A longitudinal speed of sound of 6.679 km/s, within 0.070 km/s, is looked for among 10 crystals of three elements. Candidates are calculated singly with PET-OMAD-S in UPET.

For each candidate, the mean atomic mass is known beforehand. These values are listed here.

| candidate | mean atomic mass (u) |
|---|---|
| Ti4Ge3C (Pm) | 52.7 |
| In3BSb4 (P-43m) | 105.3 |
| Ga6Sb5As (Cm) | 91.8 |
| KCdSb (P4/nmm) | 91.1 |
| CdSnO3 (R-3) | 55.8 |
| AlCuAg (Imma) | 66.1 |
| Ca2TeS (P4/mmm) | 60.0 |
| SrHBr (P4/nmm) | 56.2 |
| BeCd2Se3 (I-4m2) | 78.5 |
| Be4CdS5 (R3m) | 30.9 |

Among crystals of three elements, a higher mean atomic mass has mostly been found together with a lower longitudinal speed of sound in earlier results. The choice of the next candidate was guided by this. AlCuAg is calculated first, and its longitudinal speed of sound comes out as 4.910 km/s. With the result below the target, Be4CdS5 is calculated next, as its mean atomic mass of 30.9 u is lower. This yields 6.659 km/s. This crystal is therefore the one that was sought, and the search ends after two runs.